Using SevenNet with SevenNet-l3i5, we search for the biaxial strain in the (001) plane giving Ru2Si3 (P-4c2) a volume per atom of 14.21 Å³, within 0.01 Å³. Any run has to use one of -0.75, 0, +0.75 and +1.5 %.

We start at 0 % and obtain 14.02 Å³. So far the result is too low. Given that stretching a crystal usually gives it more volume, +1.5 % is the natural next step, and it gives 14.21 Å³. This lies within the tolerance of the target, so the search ends after two runs.